Target: ionisation energy of 9.1 eV, within 0.3 eV, among 11 films with (100) faces that contain oxygen. Method HSE06, program VASP 6.6.1, one candidate per run. The crystal structures had been relaxed beforehand with PBEsol.

The table below lists the band gap for each candidate, as obtained in earlier calculations.

| candidate | crystal structure | film | band gap (eV) |
|---|---|---|---|
| ZrTiO4(100) | I-4m2 | 9.7 Å | 3.945 |
| La2Zn2SbPO2(100) | – | 8 Å, P at the surface | 1.407 |
| GeO2(100) | rutile | 8.9 Å | 3.946 |
| AlNO4(100) | P2_1 | 11.6 Å | 3.796 |
| TiGeO4(100) | Cmmm | 9.6 Å | 2.672 |
| KLaTiO4(100) | P4/nmm | 5.7 Å | 3.850 |
| GaPO4(100) | I-4 | 9.9 Å | 5.103 |
| Hf2Ti2SeO7(100) | – | 8 Å, Se at the surface | 3.949 |
| ScInO3(100) | C2/m | 11.5 Å | 3.613 |
| LaZnSbO(100) | – | 8 Å, Sb at the surface | 1.226 |
| GaInO3(100) | C2/m | 12.7 Å | 3.468 |

Among films with (100) faces that contain oxygen, earlier results indicate that a larger band gap mostly goes with a higher ionisation energy. The choice of candidates was guided by this.

Starting with LaZnSbO(100), an ionisation energy of 3.3 eV is obtained. Below target, hence a candidate with a larger band gap: Hf2Ti2SeO7(100) (band gap 3.949 eV) gives 7.8 eV. A straight line through the last two results puts the target at a band gap of about 4.736 eV. Of those left, GaPO4(100) comes nearest (5.103 eV) and gives 9.8 eV. Result after three runs: the interval from 3.949 eV to 5.103 eV is indicated for the band gap, but no candidate left untried lies inside it. The nearest value was 9.8 eV, found for GaPO4(100). The search is recorded as ending without a match.